## Dependence of the uniaxial stress of SnPb3Te3Se (P4/mmm) on strain along [110] under uniaxial stress

The question addressed here is at which strain along [110] under uniaxial stress the uniaxial stress of SnPb3Te3Se (P4/mmm) comes to 0.901 GPa within 0.100 GPa. Calculations with PBEsol in VASP provide the answer. Calculations are available only at the settings -1, -0.5, +0.5 and +1 %.

Starting at −0.5 %, the calculation returns −0.684 GPa. It is known that more stretching needs more tensile stress. As the result so far is too low, the search moves to +1 %, where the value is 1.209 GPa.

The runs at −0.5 % and +1 % enclose the target. An intermediate setting, +0.5 %, gives 0.618 GPa. No setting in the available range achieves the target of 0.901 GPa within the tolerance. The results for +0.5 % and +1 %, which are neighbours, lie on either side of it. The nearer of the two is +0.5 %, at 0.618 GPa, and a straight line through both results crosses the target at approximately +0.74 %.